**Selecting among crystals of space group I-42m by formation energy**

The aim is to find, among 12 crystals of space group I-42m, a crystal whose formation energy comes to -0.465 eV/atom within 0.030 eV/atom. The formation energy of one candidate at a time is calculated with PBE+D3(BJ) in CP2K 2026.2. Before any calculation of the target property, the mean atomic mass of every candidate was already available, as listed below.

```
candidate,mean atomic mass (u)
ZnCu2GeTe4,97
In2CdSe4,94
Li3PSe4,46
In4As3P,89
AlGaIn2Sb4,102
Ga4As3P,67
Ga4SbPN2,57
K2AlInTe4,91
In4SbAs3,101
In4SbP3,84
Ga4Bi2SbP,106
Li3PS4,23
```

The choice of candidates followed a trend seen in earlier results for crystals of space group I-42m, where a higher mean atomic mass mostly comes with a higher formation energy.

For K2AlInTe4, the first crystal tried, the result is -0.764 eV/atom. Being below the target, this calls for a higher mean atomic mass. The next candidate is therefore Ga4Bi2SbP, whose mean atomic mass of 106 u leads to -0.064 eV/atom. According to a linear estimate based on the last two results, a mean atomic mass of about 97 u should meet the target. Of the remaining candidates, ZnCu2GeTe4 lies closest at 97 u, and the calculation returns -0.182 eV/atom. Since the value lies above the target, the search moves to a lower mean atomic mass and takes In2CdSe4 (94 u), which yields -0.550 eV/atom. The search therefore closed without finding a suitable crystal. Both the rule that guided it and the values obtained so far suggest a mean atomic mass between 94 u and 97 u, yet none of the candidates still untried lies within those bounds. The value for In2CdSe4, -0.550 eV/atom, was the closest one reached.